**Finding the right biaxial strain in the (10-10) plane for a target density of ZnSnO3 (R-3)**

The question here: at what biaxial strain in the (10-10) plane does the density of ZnSnO3 (R-3) reach 6.821 g/cm³, within 0.007 g/cm³? We answer it with rigid-ion Morse calculations in LAMMPS 22 Jul 2025. In this set of calculations, runs are possible at -0.5, 0, +0.5 and +1 % and nowhere in between.

A first run at -0.5 % comes out at 6.913 g/cm³. So far the result is too high. We know that stretching a crystal usually lowers its density. That points us to 0 %, and this run gives 6.869 g/cm³.

Drawing a straight line through the last two results, we expect the target at about +0.55 %. At +0.5 %, the nearest setting we can use, the result is 6.825 g/cm³. This is within the tolerance, and no further runs are needed.

Putting it all together, the runs appear below in the sequence they were carried out.

| strain (%) | density (g/cm³) |
|---|---|
| -0.5 | 6.913 |
| 0 | 6.869 |
| 0.5 | 6.825 |